## Tuning the density of MgSnN2 (P3m1) by adjusting the pressure

The aim here is to find the pressure at which MgSnN2 (P3m1) has a density of 5.556 g/cm³, give or take 0.030 g/cm³, using calculations with LDA in CP2K. The calculations can only be run at a fixed set of settings, however: 0, 5, 10 and 20 GPa.

We begin at 0 GPa, which yields 5.190 g/cm³.

So far the value is too low. Since pressure raises the density, the next setting to try is 5 GPa, which gives 5.384 g/cm³.

A straight line through the last two runs reaches the target at about 9.4 GPa. The nearest available setting is 10 GPa, which gives 5.560 g/cm³.

That settles it: 10 GPa gives 5.560 g/cm³, close enough to 5.556 g/cm³, after three runs.